**Finding the strain along [1-100] under uniaxial stress that gives TaWTe2Se2 (P-6m2) the wanted density**

We want the strain along [1-100] under uniaxial stress at which TaWTe2Se2 (P-6m2) has a density of 9.14 g/cm³, to within 0.01 g/cm³. To find it we run rev-vdW-DF2 in VASP at several settings. Runs are possible only at -0.8, 0, +0.8 and +1.6 %.

Our first setting is 0 %. It gives 9.10 g/cm³. The current result is too low. It helps to recall that stretching a crystal usually lowers its density. Following that, we moved to -0.8 %, with a result of 9.14 g/cm³. That is close enough to 9.14 g/cm³ to count, so the search ends after two runs.